Tuning the volume per atom of Os (hcp) by biaxial strain in the (11-20) plane

For Os (hcp), the biaxial strain in the (11-20) plane is sought that gives a volume per atom of 14.138 Å³ to within 0.030 Å³. Each setting is evaluated with PBEsol in SIESTA. Because the runs were restricted to 0, +1, +2 and +3 %, intermediate settings are not considered here.

For the first run, at 0 %, the value obtained is 13.955 Å³. As the result is too low and stretching a crystal usually gives it more volume, the search moves to +2 %. That run gives 14.365 Å³. A linear estimate based on the last two results gives about +0.9 %. At +1 %, the nearest available setting, the value is 14.158 Å³. In total three runs were needed, as this result falls within the tolerance.